**Matching a set density among crystals that contain silicon**

Using PBE in the unnamed plane-wave code, candidates from 11 crystals that contain silicon are calculated in turn to find a density of 5.43 g/cm³, within 0.10 g/cm³. For guidance, the known mean atomic mass of all candidates:

\begin{tabular}{lrr}
\hline
candidate & structure & mean atomic mass (u) \\
\hline
PdPtIr2Si4 & Pm & 99.78 \\
Mo2SiC & R-3m & 58.00 \\
Ni3PtSi3Ge & Pm & 66.01 \\
HfTiV2Si8 & Cm & 46.08 \\
HfTi2VSi4 & Pmmm & 54.69 \\
Si8GeSn2C5 & P3m1 & 37.17 \\
Ni2PdPtSi4 & Pm & 66.40 \\
Ti2Co2MoSi3 & Cmcm & 49.23 \\
Nb3WSi8 & Immm & 57.27 \\
Ni3PtSi4 & Pm & 60.44 \\
CdSi2SnO7 & C2 & 36.30 \\
\hline
\end{tabular}

The choice follows earlier results for crystals that contain silicon: those with a higher mean atomic mass mostly have a higher density as well.

First candidate: Mo2SiC, with a density of 7.41 g/cm³. The value lies above the target. A lower mean atomic mass is called for, and CdSi2SnO7, at 36.30 u, gives 4.88 g/cm³. A linear estimate from the last two results points to a mean atomic mass near 41.02 u. The closest remaining candidate is Si8GeSn2C5, at 37.17 u, which gives 4.02 g/cm³. Contrary to the rule of thumb, Si8GeSn2C5 moved away from the target, so the mean atomic mass is not all that matters. The search continues. To raise the result, the next crystal has a higher mean atomic mass: Ti2Co2MoSi3, at 49.23 u. Its calculation gives 6.10 g/cm³. Linear estimate from the last two results: a mean atomic mass of about 45.35 u. Next is HfTiV2Si8 (46.08 u), the closest left, with 5.37 g/cm³. Found after five runs: this crystal is within the tolerance of the target value.